Which of these 8 crystals of space group Cm has a volume per atom of 8.2 Å³, give or take 0.7 Å³? We go through them one by one, computing the volume per atom with PBEsol in VASP. Here is the mean atomic mass for each candidate, known before we start:

```
candidate   mean atomic mass (u)
Y2Sc2InN5                  45.26
Cd7HgTe8                  125.52
Mg6TeSe2S3                 43.96
TaNbWP3                    91.77
Al5GaSb6                   77.93
B2PN                       16.65
SiGe2Sn3N8                 45.82
LaY3Pt4Bi4                168.49
```

We lean on earlier results for crystals of space group Cm here, which show that those with a higher mean atomic mass mostly also have a larger volume per atom. First up is TaNbWP3, which gives 15.1 Å³. We're above the target, so we pick SiGe2Sn3N8, whose mean atomic mass of 45.82 u is lower. That gives 11.3 Å³. The value lies above the target. A crystal with a lower mean atomic mass should help, so B2PN (16.65 u) is next, giving 8.6 Å³. So this is the crystal we were looking for.